The aim was to find the biaxial strain in the (001) plane that brings the volume per atom of Ni2SiGe (Pmc2_1) to 12.35 Å³, within 0.02 Å³. I calculated it with PBEsol in VASP 6.6.1. Only the settings -1.2, 0, +1.2 and +2.4 % are open to calculation here.

At 0 %, the first run gives 12.47 Å³. The current value is too high. From physics, stretching a crystal usually gives it more volume. The next setting is therefore -1.2 %, and there the value is 12.35 Å³. That result lies close enough to the target of 12.35 Å³, and the search stops after two runs.